Selecting from films with (10-10) faces by surface energy

We searched 11 films with (10-10) faces for a surface energy of 3.020 J/m² within 0.100 J/m², calculating one candidate at a time with PBEsol in GPAW 26.7.0. The mean nearest-neighbour distance of each candidate is known from earlier calculations and listed below.

| candidate | crystal structure | film | mean nearest-neighbour distance (Å) |
|---|---|---|---|
| LiTiS2(10-10) | P-3m1 | 5.9 Å | 2.4029 |
| Ta2NbP3(10-10) | P-62m | 9.9 Å | 2.4820 |
| Sn3Te2Se(10-10) | P-3m1 | 7.6 Å | 2.8732 |
| RbZnBr3(10-10) | P6_3/mmc | 12.7 Å | 2.7749 |
| Li2Mg3Au(10-10) | P-3m1 | 12.0 Å | 2.7664 |
| NbC(10-10) | NiAs type | 10.7 Å | 2.1780 |
| MoC(10-10) | NiAs type | 10.0 Å | 2.1333 |
| FeGe(10-10) | P6/mmm | 11.3 Å | 2.4095 |
| Na3P(10-10) | P6_3/mmc | 8.5 Å | 2.6946 |
| Ga2InTl3C3(10-10) | P-62m | 21.4 Å | 2.3609 |
| Nb2CN(10-10) | R-3m | 4.5 Å | 2.0226 |

Following earlier results for films with (10-10) faces, in which a larger mean nearest-neighbour distance mostly came with a lower surface energy, the choice is made accordingly.

The first candidate is Ga2InTl3C3(10-10), with a surface energy of 1.050 J/m².

Below the target, hence Nb2CN(10-10) next, whose mean nearest-neighbour distance of 2.0226 Å is smaller. Result: 3.060 J/m².

That matches 3.020 J/m² within tolerance, and this crystal is the one looked for, found after two runs.